Among 10 crystals that contain antimony, a crystal with a minimum optical phonon frequency of 139 cm⁻¹ within 4 cm⁻¹ is sought. The candidates are calculated one after another with AM05 in SIESTA. The following table lists the candidates together with their volume per atom, taken from earlier calculations.

```
candidate     structure  volume per atom (Å³)
Ga2InSb3           Imm2                31.090
InBSbAs            Pmm2                23.163
InSb           wurtzite                35.404
Cu3SbS4           I-42m                19.409
ScNiSb     half-Heusler                18.177
Ta2SbPS2             Cm                18.617
K2TaSbO6          Fm-3m                12.827
NiSb          NiAs type                16.958
AlIn2Sb3           Imm2                33.139
InCu2Sb           P-6m2                18.622
```

For crystals that contain antimony, it is known from earlier results that the minimum optical phonon frequency is mostly lower where the volume per atom is larger. This relation served as a guide in the search.

A value of 77 cm⁻¹ is found for the first candidate, Cu3SbS4. The result lies below the target. Accordingly, NiSb, whose volume per atom of 16.958 Å³ is smaller, is calculated next and gives 138 cm⁻¹. This crystal meets the target within the tolerance and is thus the one being looked for.